# Searching point defects in crystals that contain aluminium for a given maximum gap near the Fermi level

Here the task is to find, among 8 point defects in crystals that contain aluminium, a crystal whose maximum gap near the Fermi level is 2.93 eV, with a tolerance of 0.10 eV. Each candidate is calculated separately with PBE, running ABINIT. For each candidate the distance to the site's neighbours is already available from earlier calculations. I list them here.

```
candidate   crystal structure                                                               defect  mean distance to neighbours (Å)
Al2CS                     R3m  P-doped, −3.6% biaxial strain in the (0001) plane, cell of 28 atoms                            2.273
Al2O3                    R-3c                                           Si-doped, cell of 40 atoms                            2.048
AlInP2                   P3m1                                           Pb-doped, cell of 36 atoms                            2.736
GaAlP2                    R3m                                                             14.3% Si                            2.304
Ga3AlN4                Pmc2_1                                           Sn-doped, cell of 32 atoms                            2.106
Al5GaN6                  P31m                                                              16.7% C                            1.984
AlGa3As2P2               Pmm2                                                             16.7% Cd                            2.591
AlB2SbP2                 P3m1                                           Si-doped, cell of 24 atoms                            2.056
```

Earlier results tell me that, for point defects in crystals that contain aluminium, the maximum gap near the Fermi level mostly goes down when the distance to the site's neighbours goes up. This guides which candidate I try next.

I start with P-doped Al2CS, whose maximum gap near the Fermi level comes out at 0.54 eV. The value falls short, so I look for a smaller distance to the site's neighbours and pick Al5GaN6 with 16.7% C, at 1.984 Å. Its result is 2.91 eV. The result lies within the tolerance of the target, which makes this the crystal I wanted.